Goal of this workflow: among 10 crystals that contain tantalum, find one whose density of states near the Fermi level is within 0.010 states/eV per atom of 0.623 states/eV per atom. The candidates are calculated one at a time in the unnamed plane-wave code at the HSE06 level. The structures used here were relaxed beforehand with r2SCAN.

We already have the mean atomic mass of all candidates. Here it is:

```
candidate	mean atomic mass (u)
Ti3TaAl2N2 (P3m1)	50.82
Ta7Ir (Pm-3)	182.36
Ta8Au (I4/mmm)	182.73
ZrTaAlC (P-6m2)	77.79
TiTa2N3 (Amm2)	75.30
Ta2AlW (P4_2/mmc)	143.18
TaCo2Mo (Cmmm)	98.69
HfTaNb2C2 (P3m1)	94.88
HfTaVN3 (P-6)	75.40
Ta5W4Mo (P4/mmm)	173.61
```

Among crystals that contain tantalum, a higher mean atomic mass has mostly gone with a higher density of states near the Fermi level in earlier results, and the search uses this to choose candidates.

To begin, we calculate HfTaVN3 and obtain 0.224 states/eV per atom. We need to go up, so we try Ta5W4Mo, whose mean atomic mass of 173.61 u is higher. The calculation gives 0.624 states/eV per atom. The result lies within the tolerance, which makes this crystal the answer.